**Finding the strain along [100] under uniaxial stress that gives Si2GeSnO8 (Immm) a set transverse strain**

Which strain along [100] under uniaxial stress gives Si2GeSnO8 (Immm) a transverse strain of -0.334 %, within 0.060 %? Runs with rigid-ion Morse in LAMMPS settle it. The available settings are -2, -1, +1 and +2 %, and no others.

A first calculation at -1 % yields 0.318 %.

So far the result is too high, and a crystal that is stretched in one direction usually shrinks across it. The search therefore moves to +1 % and obtains -0.306 %. The result is close enough to -0.334 %, and the search ends here.